For WMoTe2SeS (Pmn2_1), we vary the biaxial strain in the (010) plane until the volume per atom matches 22.641 Å³ to within 0.060 Å³, calculated with PBE+D3(BJ) in VASP 6.6.1. The accessible settings are restricted to 0, +1.2, +2.4 and +3.6 %.

Starting from 0 %, the calculation gives 21.436 Å³.

The value obtained so far is too low. It is known that stretching a crystal usually gives it more volume, so the search moves to +1.2 % and obtains 21.837 Å³.

A linear estimate from the last two points places the target near +3.6 %. We run the closest setting, +3.6 %, and obtain 22.647 Å³.

The result is close enough to the target of 22.641 Å³, so no further runs are needed.